**The strain along [100] under uniaxial stress at which YAl2Ga4InN8 (Pm) reaches a target band gap**

We determine the strain along [100] under uniaxial stress at which YAl2Ga4InN8 (Pm) has a band gap of 1.470 eV. The tolerance is 0.006 eV. Calculations use PBEsol as implemented in Quantum ESPRESSO 7.5. Calculations are available only at -2.4, -1.2, 0, +1.2 and +2.4 %.

The first run, at 0 %, gives 1.452 eV. The first value is too low. To learn which way to move, we run at −2.4 %. This gives 1.507 eV. A linear estimate places the target near −0.8 %. The closest available setting is −1.2 %. The run gives 1.482 eV. The closest result, 1.482 eV, comes from −1.2 %. It still lies outside the tolerance. The target of 1.470 eV lies between the results of the neighbouring settings −1.2 % and 0 %. A linear interpolation between them gives about −0.7 %. No setting therefore satisfies the target.